## Crystals of space group P4/mmm: search for a given net spin moment per atom

Among 8 crystals of space group P4/mmm, we looked for a net spin moment per atom of 0.389 μB to within 0.040 μB, calculating one candidate at a time with AM05 in Quantum ESPRESSO. Before these calculations, all structures had already been relaxed with PBEsol. Earlier calculations had given the density of states near the Fermi level for every candidate, as shown in the following table.

| candidate | DOS within 0.2 eV of the Fermi level (states/eV per atom) |
|---|---|
| La2NiGeO6 | 0.1 |
| CoPt | 1.1 |
| Mn4Al5Co | 0.5 |
| La2NiSnO6 | 0.2 |
| MgCrO2 | 0.6 |
| FePt | 0.7 |
| TaFePb2O6 | 0.3 |
| MgCoO2 | 0.7 |

For crystals of space group P4/mmm, earlier results indicated that the net spin moment per atom is mostly larger where the density of states near the Fermi level is higher. The choice was guided by this.

A first calculation for MgCrO2 gave 0.506 μB.

Too high. The next candidate, TaFePb2O6, had a lower density of states near the Fermi level of 0.3 states/eV per atom and came out at 0.388 μB.

That matched the target of 0.389 μB, and no further crystals were checked.